At which pressure does Ga2O3 (R-3c) attain a band gap of 2.946 eV, within 0.030 eV? PBEsol calculations in VASP address this. We considered exclusively the values 0, 3, 6 and 12 GPa.

Initially, at 0 GPa, the value is 2.669 eV. Here the first setting, taken from one end of the range, gave too low a result. Consequently, the search moves to 3 GPa, which gives 2.808 eV.

Linear estimation from the last two points suggests about 6.0 GPa, so 6 GPa is run next, yielding 2.942 eV. This lies within the tolerance of the target, so the search ends after three runs.

In order of execution, the calculations discussed above are as follows.

| pressure (GPa) | band gap (eV) |
|---|---|
| 0 | 2.669 |
| 3 | 2.808 |
| 6 | 2.942 |